Which of 11 films with (001) faces that contain germanium has a density of states near the Fermi level of 0.652 states/eV per atom, within 0.020 states/eV per atom? We calculate the density of states near the Fermi level for one candidate at a time, with PBE in Quantum ESPRESSO. For each candidate, earlier calculations provide the mean nearest-neighbour distance. We list these values below.

```
candidate      crystal structure                     film  mean nearest-neighbour distance (Å)
Ge3Se2O4(001)                  –   9 Å, Se at the surface                                 1.97
RhGe(001)                      –  10 Å, Ge at the surface                                 2.47
NiPdGe(001)               P4/nmm                   12.6 Å                                 2.45
Ni2SiGe(001)              P2_1/m                   17.3 Å                                 2.31
TiGe2(001)                  Fddd                    4.4 Å                                 2.60
Pd2SiGe(001)              P2_1/m                   12.6 Å                                 2.47
Rh3SiGe2(001)                  –  10 Å, Si at the surface                                 2.41
Rh3Ge2As(001)                  –  10 Å, As at the surface                                 2.47
HfVGe(001)                     –   7 Å, Ge at the surface                                 2.65
Ge3S2O4(001)                   –    9 Å, S at the surface                                 1.92
Rh3Ge2Sb(001)                  –  10 Å, Sb at the surface                                 2.50
```

We draw on earlier results for films with (001) faces that contain germanium. In these, a larger mean nearest-neighbour distance mostly means a higher density of states near the Fermi level. That steers the choice.

We start with NiPdGe(001). The result is 0.193 states/eV per atom.

Below the target. Next comes HfVGe(001), with a larger mean nearest-neighbour distance of 2.65 Å. It gives 0.769 states/eV per atom.

A straight line through the last two results puts the target at a mean nearest-neighbour distance of about 2.61 Å. TiGe2(001) comes nearest among those left, with 2.60 Å. It gives 0.622 states/eV per atom.

We stop the search after three runs. The results and the rule behind the search say that the wanted crystal should have a mean nearest-neighbour distance between 2.60 Å and 2.65 Å. None of the untried candidates lies there. Among the crystals tried, TiGe2(001) comes closest, at 0.622 states/eV per atom.